# Adjustment of biaxial strain in the (0001) plane to reach the required volume per atom of YB2 (P6/mmm)

The task is to determine the biaxial strain in the (0001) plane that brings the volume per atom of YB2 (P6/mmm) to 11.59 Å³ within 0.03 Å³. All runs use PBEsol in the unnamed code. Only the settings -3.6, -2.4, -1.2 and 0 % can be run.

The first run, at 0 %, gives 11.83 Å³. Value so far: too high. Known behaviour: stretching a crystal usually gives it more volume. Next setting: -2.4 %, result 11.41 Å³. The last two runs, joined by a straight line, give an estimate of about -1.4 %. The next run is at -1.2 %, the nearest setting available, and gives 11.61 Å³. This satisfies the tolerance, so no further runs are needed. Total: three runs.